Calculations with PET-MAD-S 1.6 in UPET 0.3.1 were used to find the strain along [001] under uniaxial stress at which the uniaxial stress of ScGaO3 (Pnma) came to 3.5 GPa, to within 0.4 GPa. Runs were available for -1.5, -0.75, +0.75 and +1.5 %, and only for these.

The search began at +0.75 %, which gave 1.8 GPa.

The result up to this point was too low, and more stretching needs more tensile stress. The search accordingly moved to +1.5 %, where the value was 3.7 GPa. With 3.7 GPa at +1.5 %, the target of 3.5 GPa was met. In total, two runs were made.